**Finding the pressure that gives ZrTi (CsCl type) a target volume per atom**

This search looks for the pressure at which ZrTi (CsCl type) reaches a volume per atom of 19.275 Å³, within 0.100 Å³. I ran the calculations with EAM in LAMMPS. Only the settings 0, 5, 10 and 15 GPa are open to me for calculations.

The first run, at 0 GPa, gave 20.151 Å³. At this point the result is too high. I know that pressure lowers the volume per atom, so the next setting to try is 5 GPa. It gave 19.323 Å³. The result lies within the tolerance of the target, so no further runs are needed.